For In2CO (P4/mmm), the biaxial strain in the (001) plane is varied until the volume per atom reaches 14.116 Å³, within 0.040 Å³. Each value comes from PBE in VASP. Settings available for runs: -2, -1, 0, +1 and +2 %. Intermediate values are not covered.

We start at 0 % and obtain 13.831 Å³. Stretching a crystal usually gives it more volume. With the value so far too low, the search continues at +2 %, which yields 14.190 Å³. The target lies between the results at 0 % and +2 %, so the next run is at +1 %. It gives 14.007 Å³. The closest result is 14.190 Å³ for +2 %, which is still outside the tolerance. Its neighbour setting gives a result on the other side of 14.116 Å³, so the target lies between +1 % and +2 %. A straight line through both results crosses the target at about +1.6 %.